Finding the pressure at which Y3ZnTlP4 (P-43m) reaches a target density

At what pressure does Y3ZnTlP4 (P-43m) reach a density of 3.92 g/cm³, within 0.01 g/cm³? Calculations with BLYP in VASP 6.6.1 can answer that, as follows. Only the following settings can be run: 0, 1, 2 and 3 GPa.

The first calculation is at 0 GPa and yields 3.82 g/cm³. Here it helps to recall that pressure raises the density. The value is currently too low, so the next run uses 2 GPa and gives 4.01 g/cm³.

Fitting a straight line to the last two runs gives roughly 1.1 GPa. Taking the nearest available setting, 1 GPa, the result is 3.92 g/cm³. This is within tolerance. The answer is 1 GPa, with 3.92 g/cm³ against the target of 3.92 g/cm³, found in three runs.